# Screening crystals that contain bismuth by maximum zone-centre phonon frequency without LO shift

Which of these 10 crystals that contain bismuth has a maximum zone-centre phonon frequency without LO shift of 189 cm⁻¹, to within 20 cm⁻¹? We find out by calculating candidates one after another with SevenNet-0 in SevenNet.

We already have the volume per atom of every candidate from earlier calculations. The table sums it up.

| candidate | structure | volume per atom (Å³) |
|---|---|---|
| Ni3Si5Bi | P3m1 | 15.46 |
| SrCaFe2Bi4 | P4mm | 26.97 |
| Ca3BiN | Pm-3m | 23.81 |
| Gd2AuBi4 | P-4m2 | 29.28 |
| BiSbO4 | P-4m2 | 13.35 |
| Ba3Ca3AlBiO2 | P-4m2 | 28.67 |
| AlBi3O6 | Imm2 | 14.84 |
| Ni3Sn3Bi | Cm | 19.00 |
| Sc2TiBiO6 | R3 | 12.76 |
| YPtBi | half-Heusler | 25.64 |

Within crystals that contain bismuth, the maximum zone-centre phonon frequency without LO shift is mostly lower when the volume per atom is larger, based on earlier results. We lean on that here.

Our first run is on YPtBi, which gives 134 cm⁻¹.

We fell short, so the next pick has a smaller volume per atom. That is Ni3Sn3Bi, with 19.00 Å³, giving 191 cm⁻¹.

That matches the target of 189 cm⁻¹, and the search ends with this crystal.